The task is set for WMo3S8 (single layer). At which biaxial strain in its plane does its electron affinity come to 4.7 eV, within 0.1 eV? Calculations with PBE in VASP are used to answer this. Available settings: 0, +0.8, +1.6 and +3.2 %. No other settings can be run.

First, 0 % is tried. It gives 4.2 eV. Too low a value was returned by the first run. That run had been made at an extreme setting. For this reason the remaining candidates all lie on one side, and +1.6 % is taken next. The result is 4.4 eV. The target is placed at about +4.00 % by a straight line through the last two runs. The run at +3.2 %, the nearest setting, gives 4.7 eV. The tolerance is met, so no further runs are needed.